# A crystal with the wanted band gap among crystals of space group Cm

The task is to find, among 15 crystals of space group Cm, one with a band gap of 2.10 eV within 0.10 eV. The band gap is calculated with rSCAN in VASP 6.6.1, candidate by candidate. All calculations use structures relaxed with PBE. The candidates and their known mean atomic masses are listed below.

| candidate | mean atomic mass (u) |
|---|---|
| ZrHfN2 | 74 |
| AlGa2InO6 | 38 |
| GeSn3C6 | 50 |
| ScAl2GaB2N6 | 23 |
| Mg2TiSiO6 | 22 |
| Mg2In2CdSiO8 | 39 |
| Si3Ge5SnPb | 77 |
| MgZn5O6 | 37 |
| Ga2In3Sb2P3 | 82 |
| Zr4Ti2NbMoSi8 | 55 |
| Pt2Sn2SeS7 | 78 |
| GaIn4As4P | 86 |
| Sc3GaB2N6 | 26 |
| Hf2Pt2SeS7 | 88 |
| AlBN2 | 16 |

The choice is guided by earlier results for crystals of space group Cm: there, a higher mean atomic mass mostly means a smaller band gap.

The first candidate is Mg2In2CdSiO8, with a band gap of 1.84 eV.

Since the value is too low, we pick MgZn5O6, whose mean atomic mass is lower at 37 u. The result is 1.53 eV.

With MgZn5O6, the value moved away from the target despite the guide, so mean atomic mass does not account for everything. Further candidates follow. Since the value is too low, we pick Mg2TiSiO6, whose mean atomic mass is lower at 22 u. The result is 2.40 eV.

A straight line through the last two results puts the target at a mean atomic mass of about 27 u. Of the remaining candidates, Sc3GaB2N6 comes nearest (26 u) and gives 2.03 eV.

That matches the target of 2.10 eV, so this crystal is the one sought. The search ends after four runs.